Using PBE0@PBE in GPAW 26.7.0, candidates from 12 crystals of space group P3m1 are calculated one after the other until one has a band gap within 0.200 eV of 6.473 eV. Structures were relaxed beforehand with PBEsol. The mean atomic mass of each candidate is already known and is listed below.

```
candidate    mean atomic mass (u)
Cd8Te5S3                      102
Mg4SiGeO8                      23
Ge5PbC6                        54
GaBPN                          31
ZnS                            49
Mg2Zn3CdSe6                    69
Mg3HgSeS3                      56
ZnCdSe2                        84
Zr2SiGeO8                      34
WMoTeO9                        46
Si5PbC6                        35
Sn5PbC6                        73
```

Previous data on crystals of space group P3m1 link a higher mean atomic mass to a smaller band gap in most cases, and that steers which candidate comes next.

A first calculation on Mg2Zn3CdSe6 returns 2.794 eV.

Below target, so the next pick is Mg4SiGeO8, whose mean atomic mass, 23 u, is lower. Result: 6.577 eV.

Mg4SiGeO8 meets the target with 6.577 eV, after two runs.